For TiO2 (I4_1/amd), the aim is a mean nearest-neighbour distance of 1.9398 Å within 0.0006 Å. The strain along [100] under uniaxial stress is varied, and each setting is calculated with MS0 in VASP. We were able to run the calculations at -1.5, -1, -0.5 and 0 %, and at no other settings.

At 0 %, the starting point, the result is 1.9445 Å. Because stretching a crystal usually moves its atoms apart, a result that is too high tells us which side of the range to try next. We therefore choose -1 % and obtain 1.9359 Å. Based on a linear estimate through the last two runs, the target should lie at about -0.55 %. At -0.5 %, the nearest available setting, the result is 1.9402 Å. This lies within the tolerance, which completes the search.